**Control of maximum zone-centre vibration frequency in Ga2TeS2 (I4_1md) by share of Ga replaced by Al**

Using UPET at the PET-OMAD-S level, we search for the share of Ga replaced by Al at which Ga2TeS2 (I4_1md) attains a maximum zone-centre vibration frequency of 461.58 cm⁻¹, to within 2.00 cm⁻¹. No settings other than 25, 50, 75 and 100 % were included in the calculations.

Starting at 25 %, we obtain 437.61 cm⁻¹. The starting setting lay at the end of the available range and produced a value that was too low. Only settings on one side are thus admissible, and 50 %, tested next, gives 440.81 cm⁻¹. The direction of the last step was correct but its size too small. Continuing to 75 % gives 460.79 cm⁻¹. The result agrees with 461.58 cm⁻¹ to within the tolerance, so the search ends here, after three runs in total.